Which of 11 crystals that contain titanium has a formation energy of −2.89 eV/atom, within 0.10 eV/atom? The formation energy is calculated with PBE in CP2K 2026.2, one candidate at a time.

The mean atomic mass of each candidate, known beforehand, is listed here.

| candidate | mean atomic mass (u) |
|---|---|
| TiNbGe4 (Amm2) | 72 |
| ZrTiN2 (P-6m2) | 42 |
| ZrTi2VC2N2 (P2/m) | 36 |
| TiO2 (I4_1/amd) | 27 |
| Hf2TiNbSi4 (Pmmm) | 76 |
| TiMoN2 (Imm2) | 43 |
| Ti3NbC4 (R-3m) | 36 |
| Ti3NbAl6Ni2 (P2/m) | 43 |
| Ti2NbWO8 (Imm2) | 42 |
| Ti3Sb (Pm-3n) | 66 |
| ZrTi2O6 (Immm) | 31 |

For crystals that contain titanium, earlier results indicate that the formation energy is mostly higher where the mean atomic mass is higher. The choice of candidates follows this trend. Candidate 1, ZrTi2VC2N2, yields −1.19 eV/atom. The result exceeds the target. Moving to a lower mean atomic mass, we take TiO2 (27 u), which gives −3.03 eV/atom. Joining the last two results by a straight line gives a mean atomic mass of roughly 28 u. Among those left, ZrTi2O6 is nearest at 31 u. It yields −2.93 eV/atom. This value matches the target of −2.89 eV/atom within the tolerance, so the search ends with this crystal.